## Finding a crystal with a set effective electron mass among crystals that contain zinc

We searched 12 crystals that contain zinc for an effective electron mass of 0.42 mₑ within 0.01 mₑ, running PBEsol in VASP 6.6.1 on one candidate at a time.

The band gap of each candidate was known from earlier calculations:

<table>
<tr><th>candidate</th><th>structure</th><th>band gap (eV)</th></tr>
<tr><td>ZnGaInSe4</td><td>I-4</td><td>1.11</td></tr>
<tr><td>Zn2TeSe</td><td>Pmc2_1</td><td>1.03</td></tr>
<tr><td>ZnIn2SeS3</td><td>Cm</td><td>1.20</td></tr>
<tr><td>Mg2Zn3O5</td><td>Cm</td><td>1.49</td></tr>
<tr><td>Zn2Cd9HgS12</td><td>Cm</td><td>1.00</td></tr>
<tr><td>MgZnCdS3</td><td>C222_1</td><td>2.01</td></tr>
<tr><td>RbKZn2F6</td><td>P4/mmm</td><td>3.64</td></tr>
<tr><td>ZnCd3F8</td><td>Cmmm</td><td>2.71</td></tr>
<tr><td>Mg2Zn5O7</td><td>Cm</td><td>1.24</td></tr>
<tr><td>NaZnSiHO4</td><td>P2_12_12_1</td><td>3.47</td></tr>
<tr><td>Zn4SiSnO8</td><td>I-4</td><td>1.71</td></tr>
<tr><td>MgZnGeSnO6</td><td>R3</td><td>2.31</td></tr>
</table>

We relied on a trend seen earlier for crystals that contain zinc, where those with a larger band gap mostly also had a larger effective electron mass.

We started with MgZnGeSnO6, which gave 0.25 mₑ. Too low: the next choice was NaZnSiHO4, whose band gap was larger at 3.47 eV. The result was 0.44 mₑ. The value exceeded the target, so we moved to a smaller band gap and took ZnCd3F8 (2.71 eV), which gave 0.42 mₑ. This crystal was the one sought, which ended the search.